PBEsol calculations in GPAW, one candidate at a time, seek a net spin moment per atom of 0.24 μB (within 0.01 μB) among 8 sheets that contain hafnium. Earlier calculations provide the density of states near the Fermi level of every candidate, listed below.

```
candidate,DOS within 0.2 eV of the Fermi level (states/eV per atom)
HfTiMoS6,0.57
Hf2MoSnS8,0.41
HfVTe2Se2,0.51
HfVTe4,0.53
Hf2V2Se5S3,0.34
Hf3VSe7S,0.44
Hf3VS8,0.34
Hf2VSnS8,0.33
```

Among sheets that contain hafnium, those with a higher density of states near the Fermi level have mostly had a larger net spin moment per atom in earlier results, and the choice of candidates follows this.

First candidate: Hf2VSnS8, giving 0.08 μB.

Too low. Next is HfVTe4, whose density of states near the Fermi level is higher at 0.53 states/eV per atom, giving 0.24 μB.

This crystal meets the target 0.24 μB within the tolerance and ends the search after two runs.